This search varies the biaxial strain in the (100) plane for Li2CO3 (C2/c). The target maximum zone-centre phonon frequency without LO shift is 1457 cm⁻¹, within 1 cm⁻¹. Each run is a calculation with PBE in VASP 6.6.1. Calculations can be done at -2.25, -1.5, -0.75 and 0 % and at no other setting.

The first run, at 0 %, gives 1449 cm⁻¹. The first run used a setting at one end of the range. Its value was too low. Only settings on one side remain. The next run uses -0.75 %. It gives 1453 cm⁻¹. A straight line through the last two runs reaches the target at about -1.50 %. The nearest available setting is -1.5 %. It gives 1457 cm⁻¹. This matches 1457 cm⁻¹ within the tolerance. The search stops after three runs.